## Matching a wanted maximum atomic spin moment among crystals that contain lithium

Using PBE in CP2K, I searched 12 crystals that contain lithium for a maximum atomic spin moment of 0.9 μB, within 0.1 μB, one calculation at a time. I started from earlier calculations, which provide the volume per atom of every candidate, as listed below.

| candidate | structure | volume per atom (Å³) |
|---|---|---|
| LiNiAsO4 | I-4 | 13.2 |
| Li4MoO4 | I4/m | 10.7 |
| Li4FeF7 | F-43m | 12.6 |
| NaLiCr2F8 | Immm | 12.5 |
| Li2MnSn | Heusler | 17.3 |
| Li4MnF7 | F-43m | 12.5 |
| Li4NiF7 | F-43m | 12.1 |
| LiCrF4 | P2/m | 11.4 |
| Li4CoF7 | F-43m | 12.5 |
| LiNiO2 | R-3m | 8.6 |
| LiMnAsO4 | I-4 | 14.2 |
| LiRuF6 | R-3 | 14.0 |

Among crystals that contain lithium, earlier results suggest that a larger volume per atom mostly goes with a larger maximum atomic spin moment. That gave me a way to choose. I began with LiRuF6 and got 2.2 μB. The value is too high, so the next candidate has a smaller volume per atom: Li4NiF7, at 12.1 Å³, giving 0.9 μB. This crystal fits the target of 0.9 μB, and I stopped there after two runs.